The task was to find which of 13 crystals of space group Imm2 had a band gap of 1.43 eV, within 0.07 eV. The band gap was calculated with r2SCAN+D3(BJ) in GPAW 26.7.0 for one candidate at a time. The atomic positions and cell shapes came from an earlier relaxation with PBEsol.

Before the search began, the mean atomic mass of each candidate was known. It is given below.

| candidate | mean atomic mass (u) |
|---|---|
| Ge2SnPb2C | 115.06 |
| Al2GaAsP2 | 43.43 |
| SrAl2Ga2 | 56.21 |
| Al2BAs3 | 48.26 |
| NaLiGe2 | 43.80 |
| Al2InAsP2 | 50.94 |
| Ga3As2P | 65.00 |
| AlGa2As3 | 65.20 |
| Al4GaAs5 | 55.23 |
| Ga5As3P2 | 63.53 |
| Hg5TeSe4 | 144.64 |
| GaIn2AsP2 | 72.71 |
| Al4GaN5 | 24.77 |

Since earlier results for crystals of space group Imm2 mostly paired a higher mean atomic mass with a smaller band gap, this was used to decide which candidate to try.

The first candidate was Al4GaAs5, with a calculated band gap of 1.81 eV. To bring the value down, a candidate with a higher mean atomic mass was needed. The choice was AlGa2As3, at 65.20 u, and its result was 1.43 eV. This matched the target of 1.43 eV, and the search was stopped.